## Search over share of Sb replaced by As for a target shear modulus in Al3GaSb4 (Pm)

This search looks for the share of Sb replaced by As that brings the shear modulus of Al3GaSb4 (Pm) to 32 GPa within 1 GPa. All runs use r2SCAN in VASP. The available settings were limited to 0, 25, 50, 75 and 100 %.

With the setting at 100 %, the first result is 45 GPa. A value above the target came from the very first run, which used an extreme setting. Only the settings on the opposite side are left, and 75 % is tried next, giving 41 GPa. From a linear estimate through the last two runs, the target lies near 19 %, so the next run is at 25 %, the closest setting available. It gives 35 GPa. Further along in the same direction, the run at 0 % gives 32 GPa. This is within the tolerance, and the search ends after four runs.